# Matching a wanted elastic constant C11 within crystals that contain phosphorus

Which of these 12 crystals that contain phosphorus has an elastic constant C11 of 324.34 GPa, within 10.00 GPa? We calculate the elastic constant C11 one candidate at a time with PET-OMat-S in UPET. Earlier calculations provide the volume per atom for every candidate, listed in the following table.

```
candidate          volume per atom (Å³)
In4SbAs2P (P-42m)                 30.50
AgPO3 (R-3)                       10.96
MoP (WC type)                     14.49
Na2PbPN (P4/mmm)                  19.97
Zr2PN (R-3m)                      15.23
InBPN (R3m)                       14.11
Al3BSbP3 (P3m1)                   20.28
Ga3B2P5 (R3m)                     17.00
Fe2PI (R-3m)                      16.27
Ga4SbAs2P3 (R3m)                  23.96
B3PN2 (I-4m2)                      7.68
Ga5Sb3AsP (R3m)                   26.90
```

For crystals that contain phosphorus, earlier results point to a pattern: when the volume per atom is larger, the elastic constant C11 is mostly lower. We choose candidates with that in mind.

The first calculation, for B3PN2, gives an elastic constant C11 of 509.22 GPa. Above the target, so a larger volume per atom is next: Fe2PI with 16.27 Å³. Result: 129.78 GPa. A linear estimate through the last two points suggests a volume per atom near 11.87 Å³. AgPO3, with 10.96 Å³, is the nearest candidate left, and it gives 319.62 GPa. So this crystal is the one we were looking for.